The question is at which biaxial strain in the (010) plane the density of Sb4Te5Se (Cm) equals 6.589 g/cm³, to within 0.007 g/cm³. It is answered by LDA calculations carried out in CP2K. Runs are available only at the following settings: -1, -0.5, 0, +0.5 and +1 %.

At -1 %, the calculated value is 6.649 g/cm³. The current result is too high. It is known that stretching a crystal usually lowers its density. Accordingly, 0 % is chosen next. Result: 6.576 g/cm³. With the target between the values at -1 % and 0 %, the setting -0.5 % is tried. It gives 6.612 g/cm³. -0.5 % and 0 % are neighbouring settings, and the target of 6.589 g/cm³ lies between their results. Neither result is within the tolerance. The closer one is obtained with 0 %: 6.576 g/cm³. Linear interpolation between the two results reaches the target at about -0.18 %.